Calculations with PBEsol in VASP were used to find the biaxial strain in the (111) plane giving SrTiO3 (cubic perovskite) a band gap of 1.68 eV, within 0.01 eV. Only the settings -4.5, -3, -1.5 and 0 % were available for the runs.

The first run, at -1.5 %, gave 1.80 eV.

The result exceeded the target, but a single run gave no direction. A second run at 0 % gave 1.81 eV.

The step had led away from the target, and a run on the other side at -3 % gave 1.75 eV.

The right way, but not far enough: a run at -4.5 %, further along, gave 1.68 eV.

This was within the tolerance, and the search ended after four runs.

Each run described above appears below, in the order in which it was made.

| strain (%) | band gap (eV) |
|---|---|
| -1.5 | 1.80 |
| 0 | 1.81 |
| -3 | 1.75 |
| -4.5 | 1.68 |